### Using the share of In replaced by Al to reach a given lattice parameter a for In2O3 (R-3c)

We look for the share of In replaced by Al that brings the lattice parameter a of In2O3 (R-3c) to 5.33 Å, with a tolerance of 0.04 Å, using PBEsol calculations in VASP 6.6.1. The runs are restricted to 0, 25, 50, 75 and 100 %, and no other settings can be used.

The first calculation is made at 50 % and gives 5.15 Å. The value is too low. A second run, at 75 %, is needed to see which direction helps, and it gives 4.96 Å. A straight line through the last two runs reaches the target at about 26 %. The nearest available setting is 25 %, which gives 5.34 Å. That is within the tolerance, so the search finishes after three runs.